At which pressure does the lattice parameter b of AuSbPI (Pmc2_1) come to 5.067 Å? The tolerance is 0.008 Å. To answer this, I ran PBE+D3(BJ) calculations in VASP 6.6.1. Runs are possible only at the following settings: 0, 1, 2 and 4 GPa.

A first run is made at 0 GPa. It gives 5.153 Å. So far the result is too high. Since pressure usually shortens the lattice parameters, the next setting should be 2 GPa. The run with 2 GPa gives 5.063 Å. This is within the tolerance. The search is complete. Between the runs, an interpolation puts exactly 5.067 Å at about 1.91 GPa.